Goal of this search: a density of 8.231 g/cm³ for AlRu (CsCl type), with a tolerance of 0.010 g/cm³. The setting varied is biaxial strain in the (001) plane. Calculations use PET-OMAD-S in UPET 0.3.1. We may pick from -3, -2, -1 and 0 %. No other setting can be run.

We start at 0 %. The result is 8.083 g/cm³. Here the result is too low. It is known that stretching a crystal usually lowers its density. Following this, we try −2 %. It yields 8.231 g/cm³. Close enough. The target of 8.231 g/cm³ is reached, and the search ends after two runs.